Protocol: setting the volume per atom of Ga3NO3 (R-3m) through the strain along [11-20] under uniaxial stress

The aim of this experiment is to find the strain along [11-20] under uniaxial stress at which Ga3NO3 (R-3m) has a volume per atom of 11.269 Å³, with a tolerance of 0.007 Å³. The runs use GFN1-xTB in tblite. The possible settings for a run are limited to -1, 0, +1 and +2 %, so the answer has to be found among these values.

Run 1 is made at 0 %. It gives 11.317 Å³. Because stretching a crystal usually gives it more volume, a result that is too high tells us which side to search next. The protocol takes -1 % and obtains 11.268 Å³. The deviation from the target is now within the tolerance. The search therefore ends after two runs.